Among 10 crystals that contain nitrogen, a crystal is sought whose minimum direct gap equals 3.768 eV, within 0.200 eV. Each candidate is calculated in turn with r2SCAN+D4 in VASP 6.6.1.

For each candidate, the mean nearest-neighbour distance is known from earlier calculations and is given here.

```
candidate          mean nearest-neighbour distance (Å)
Mg6SbPN2 (P4/mmm)                               2.2737
Zn2NCl (P3m1)                                   2.0404
Al7GaN8 (Pmm2)                                  1.8870
AgNO2 (Imm2)                                    1.5093
GaN (wurtzite)                                  1.9429
AlNO4 (I-4)                                     1.4378
Si3N4 (Fd-3m)                                   1.7984
AlN (zinc blende)                               1.8860
InAlN2 (Pmn2_1)                                 1.9404
BN (zinc blende)                                1.5616
```

For crystals that contain nitrogen, earlier results indicate that the minimum direct gap is mostly smaller where the mean nearest-neighbour distance is larger. This trend guides the choice.

The first candidate is BN, with a calculated minimum direct gap of 9.561 eV. Because the last result is too high, Zn2NCl is chosen next for its larger mean nearest-neighbour distance, 2.0404 Å. It yields 0.319 eV. A linear estimate puts the target at a mean nearest-neighbour distance of about 1.8617 Å. Of the remaining crystals, AlN is nearest, at 1.8860 Å, and it yields 4.968 eV. The last two results, on a straight line, point to a mean nearest-neighbour distance near 1.9259 Å. Among the candidates not yet calculated, InAlN2 (1.9404 Å) lies nearest and gives 1.522 eV. According to a linear estimate from the last two results, the target corresponds to a mean nearest-neighbour distance of about 1.9049 Å. The nearest remaining candidate is Al7GaN8, at 1.8870 Å, which yields 3.848 eV. With this value inside the tolerance, the search is complete after five runs.